This section determines the pressure that gives CoSO4 (Cmcm) a volume per atom of 10.696 Å³, within 0.030 Å³, from r2SCAN calculations in the unnamed code. The available settings are limited to 0, 1.5, 3 and 4.5 GPa.

The first run, at 0 GPa, gives 11.096 Å³. The current value is too high. Since pressure lowers the volume per atom, the next run uses 3 GPa and gives 10.707 Å³. This value is within the tolerance, which ends the search.